Search among 13 crystals that contain indium for an elastic constant C44 of 16.01 GPa, within 1.00 GPa. Method: SevenNet-0 in SevenNet, one candidate per run. Earlier calculations give the following values of mean nearest-neighbour distance for the candidates.

```
candidate	structure	mean nearest-neighbour distance (Å)
La6MgInC2	P4/mmm	2.84
LaIn	CsCl type	3.43
AlInCo2Cu2	P3m1	2.55
Ga5InP6	R3	2.40
Zr2InC	P6_3/mmc	2.53
Al2Ga3InP6	P3m1	2.39
Al2Ga3InSb6	P3m1	2.71
AlIn2Bi3	P3m1	2.90
HfTaIn2Si2	P-3m1	2.80
In2O3	R-3	2.15
InAg2Au	P3m1	2.91
Al2In3As4P	R3m	2.54
YScInN3	I4mm	2.30
```

Earlier results for crystals that contain indium show that those with a larger mean nearest-neighbour distance mostly have a lower elastic constant C44. This guides the choice of candidates.

YScInN3 is calculated first: 87.35 GPa. A candidate with a larger mean nearest-neighbour distance should bring the value down. The next one is LaIn, whose mean nearest-neighbour distance is 3.43 Å, and it gives 12.13 GPa. Below target. InAg2Au, whose mean nearest-neighbour distance is smaller at 2.91 Å, gives 14.58 GPa. From a straight line through the last two points, the target corresponds to a mean nearest-neighbour distance of about 2.61 Å. AlInCo2Cu2, at 2.55 Å, comes nearest among those left and yields 45.91 GPa. A straight line through the last two results puts the target at a mean nearest-neighbour distance of about 2.89 Å. Nearest among those left: AlIn2Bi3 (2.90 Å), giving 9.08 GPa. The last two results, joined by a straight line, place the target near a mean nearest-neighbour distance of 2.83 Å. La6MgInC2, with 2.84 Å, is closest of those left. Result: 15.62 GPa. This crystal is the one sought. Search complete.